# Search over biaxial strain in the (100) plane for a chosen strain normal to the plane of ZrTiSe4 (P2/m)

For ZrTiSe4 (P2/m), the biaxial strain in the (100) plane that gives a strain normal to the plane of -1.72 %, within 0.20 %, is sought with LDA calculations in CP2K. Only the settings -3, -1.5, +1.5 and +3 % are available for runs.

The search starts at -1.5 % and gets 0.78 %. It is known that a crystal that is stretched in a plane usually gets thinner across it. With the current value too high, the next setting is +1.5 %, giving -0.82 %. A linear estimate from the last two runs puts the target near +3.2 %. The closest setting, +3 %, yields -1.61 %. That meets the target of -1.72 % within tolerance. The search stops here, after three runs.